Identifying a crystal with a required density among crystals that contain hafnium

We sought, among 8 crystals that contain hafnium, a crystal with a density of 5.844 g/cm³, within 0.070 g/cm³. The density was calculated for one candidate at a time with PBE+D3(BJ) in GPAW.

The following table gives the known mean atomic mass for every candidate.

```
candidate          mean atomic mass (u)
HfWMo2Se8 (Pmm2)                   98.8
HfI4 (P2/c)                       137.2
ZrHf2SnTe8 (P2/m)                 132.3
HfSn3Se5S3 (Pm)                    85.5
Hf2MoSnS8 (P3m1)                   69.0
ZrHf3Se7S (Cm)                    101.0
ZrHf2TiS8 (P2/m)                   62.7
HfNbSe4 (P2/m)                     97.9
```

Earlier results for crystals that contain hafnium show that those with a higher mean atomic mass mostly have a higher density, and this trend was used to guide the choice of candidates.

Starting with ZrHf2TiS8, the calculated density is 5.013 g/cm³. The value lies below the target. The next candidate, HfSn3Se5S3, has a higher mean atomic mass of 85.5 u and yields 5.852 g/cm³. Its value matches the target of 5.844 g/cm³ within the tolerance, so this is the crystal being looked for.